The search concerns LiBr (wurtzite) and asks which pressure brings its volume per atom to 22.5 Å³, within 0.2 Å³. The answer is obtained from r2SCAN calculations in GPAW. Calculations are available only at 0, 1.5, 3 and 4.5 GPa.

At 0 GPa, the starting point, the calculation gives 25.3 Å³.

The value obtained so far is too high. Since pressure lowers the volume per atom, the next setting is 3 GPa, which gives 22.6 Å³.

This meets the target of 22.5 Å³. The search ends at 3 GPa, with 22.6 Å³, after two runs.